# Adjusting biaxial strain in the (100) plane to reach a target volume per atom for Al3Ga3Sb4As2 (Cm)

Question: at which biaxial strain in the (100) plane does the volume per atom of Al3Ga3Sb4As2 (Cm) reach 27.5 Å³, within 0.1 Å³? Answered with PET-OMat-S calculations in UPET. Runs are limited to -2.4, -1.6, -0.8 and 0 %.

Run 1 at −2.4 % yields 26.9 Å³. Current value: too low. It is known that stretching a crystal usually gives it more volume. This points to −0.8 % as the next setting, and it gives 27.5 Å³. This meets the target within the tolerance, and no further runs are needed.